## Selection among crystals that contain tantalum by minimum direct gap

The question is which of 10 crystals that contain tantalum has a minimum direct gap of 2.558 eV, within 0.070 eV. The minimum direct gap is calculated for one candidate at a time with LDA in Quantum ESPRESSO 7.5.

The following table shows the mean nearest-neighbour distance for each candidate. The values come from earlier calculations.

| candidate | mean nearest-neighbour distance (Å) |
|---|---|
| Ta2O5 (Cmmm) | 1.9241 |
| Ta2O5 (Pmm2) | 1.9112 |
| K2Li8TaNbO10 (P1) | 1.9530 |
| YTaO4 (P2/c) | 1.9660 |
| LaYTa2O8 (P2) | 1.9808 |
| Ba2TaBiO6 (Fm-3m) | 2.2015 |
| TaNbIn2O8 (I-4m2) | 1.9848 |
| RbTaO3 (cubic perovskite) | 2.1625 |
| TaNbB2O8 (I-4m2) | 1.5535 |
| Li7TaO6 (R3) | 1.8843 |

Among crystals that contain tantalum, a larger mean nearest-neighbour distance mostly goes with a smaller minimum direct gap. This rule comes from earlier results. It is used to pick the next candidate.

1. The calculation for Ta2O5 (Pmm2) comes first. Its minimum direct gap is 2.705 eV.
2. This is above the target. The next candidate should have a larger mean nearest-neighbour distance. The choice is Ta2O5 (Cmmm) (1.9241 Å), which gives 2.745 eV.
3. The result for Ta2O5 (Cmmm) moved away from the target. This runs against the rule of thumb. So the mean nearest-neighbour distance is not all that counts. The search goes on. To lower the result, we selected YTaO4, whose mean nearest-neighbour distance of 1.9660 Å was larger, and obtained 4.400 eV.
4. The step to YTaO4 went the wrong way. The rule of thumb does not always hold. The mean nearest-neighbour distance is one factor among others. As the result is too high, Ba2TaBiO6 is chosen next, its mean nearest-neighbour distance of 2.2015 Å being larger. It produces 2.551 eV.

This is the crystal sought. The search stops after four runs.